## A target ionisation energy among films with (001) faces

Here we have 10 films with (001) faces, and we want the one whose ionisation energy is 4.6 eV, give or take 0.1 eV. The ionisation energy of each candidate gets calculated with r2SCAN in the unnamed plane-wave code, one after the other. Earlier calculations have the mean nearest-neighbour distance for all the candidates, listed below.

<table>
<tr><th>candidate</th><th>crystal structure</th><th>film</th><th>mean nearest-neighbour distance (Å)</th></tr>
<tr><td>LuGaO3(001)</td><td>C2/m</td><td>17.9 Å</td><td>1.8991</td></tr>
<tr><td>GaBiO3(001)</td><td>Pcca</td><td>9.9 Å</td><td>1.8901</td></tr>
<tr><td>GeO2(001)</td><td>P4_12_12</td><td>7.2 Å</td><td>1.7051</td></tr>
<tr><td>KNa2SbS4(001)</td><td>I-42m</td><td>3.9 Å</td><td>2.5887</td></tr>
<tr><td>ScVO4(001)</td><td>I4_1/a</td><td>7.9 Å</td><td>1.7856</td></tr>
<tr><td>Ca2PN3(001)</td><td>Cmce</td><td>5.6 Å</td><td>1.8574</td></tr>
<tr><td>PbS(001)</td><td>rock salt</td><td>6.0 Å</td><td>2.6572</td></tr>
<tr><td>ThGeO4(001)</td><td>I4_1/a</td><td>8.6 Å</td><td>1.8621</td></tr>
<tr><td>ZnMoO4(001)</td><td>P2/c</td><td>9.7 Å</td><td>1.8095</td></tr>
<tr><td>RuP4(001)</td><td>P-1</td><td>11.6 Å</td><td>2.2159</td></tr>
</table>

Going by earlier results for films with (001) faces, those whose mean nearest-neighbour distance is larger mostly have an ionisation energy that is lower. That steers the next pick.

Our first calculation is for ThGeO4(001), which comes to 7.0 eV. The result exceeds the target, and the search turns to a larger mean nearest-neighbour distance. The choice is RuP4(001), at 2.2159 Å, which yields 5.1 eV. That is too high, so a crystal with a larger mean nearest-neighbour distance comes next: KNa2SbS4(001), with a mean nearest-neighbour distance of 2.5887 Å. It gives 6.5 eV. So KNa2SbS4(001) is a step the wrong way, which tells us there's more to this than the mean nearest-neighbour distance. Since the value was too high, I went for PbS(001), with a larger mean nearest-neighbour distance of 2.6572 Å. It came out at 4.7 eV. This is the crystal that meets 4.6 eV, and we stop.